# Searching crystals of space group R-3m for a given maximum zone-centre phonon frequency without LO shift

Out of 10 crystals of space group R-3m, we want the one with a maximum zone-centre phonon frequency without LO shift of 231.85 cm⁻¹, give or take 40.00 cm⁻¹. Each candidate gets its own PBEsol run in CP2K.

Earlier calculations gave the volume per atom for every candidate. The table lists them.

```
candidate	volume per atom (Å³)
CaGeS2	21.31
GeSnSe2	24.81
PtIr	14.55
CdPbTe2	31.08
ZnHgSe2	20.84
SnSiO4	22.85
KCoO2	10.95
BaCdCl2F2	24.41
InCuO2	13.93
K2ZnC2O6	12.18
```

We look at earlier results for crystals of space group R-3m. Those with a larger volume per atom mostly show a lower maximum zone-centre phonon frequency without LO shift. So we choose with that in mind.

For ZnHgSe2, the maximum zone-centre phonon frequency without LO shift is 150.95 cm⁻¹. That's our starting point. The value is too low, so we move to a smaller volume per atom. We take PtIr (14.55 Å³) and get 206.52 cm⁻¹. Good. This is the crystal we wanted.